Dependence of the minimum optical phonon frequency of ZnHgSeS (R3m) on biaxial strain in the (0001) plane

We determine the biaxial strain in the (0001) plane at which the minimum optical phonon frequency of ZnHgSeS (R3m) reaches 26.80 cm⁻¹, within 0.40 cm⁻¹, using PET-MAD-S 1.6+D3(BJ) calculations in UPET. Calculations are available only at -3, -1.5, 0, +1.5 and +3 %.

At 0 %, the first calculation yields 29.24 cm⁻¹. This is above the target, and a single run does not show which way to move, so a second run is made at +1.5 %. It gives 31.19 cm⁻¹.

The linear estimate from the last two runs places the target near -1.9 %. We run at -1.5 %, the closest available setting, and obtain 26.99 cm⁻¹. With this, the search for 26.80 cm⁻¹ is complete after three runs.